The aim is the pressure that brings the lattice parameter c of Zn4SeS3 (P3m1) to 12.4511 Å, within 0.0100 Å. Calculations with PBEsol in VASP 6.6.1 answer this. Calculations are available only at 0, 1.5, 3 and 4.5 GPa.

A first run at 3 GPa gives 12.4214 Å. 0 GPa is chosen next because the value is too low and pressure usually shortens the lattice parameters. It gives 12.5678 Å. Between 0 GPa and 3 GPa the result must pass the target, so we run at 1.5 GPa in between, obtaining 12.4911 Å. No setting meets the tolerance. The target 12.4511 Å lies between the results for the neighbouring settings 1.5 GPa and 3 GPa, and neither is close enough. The closest is 3 GPa, with 12.4214 Å. Linear interpolation reaches the target at about 2.4 GPa.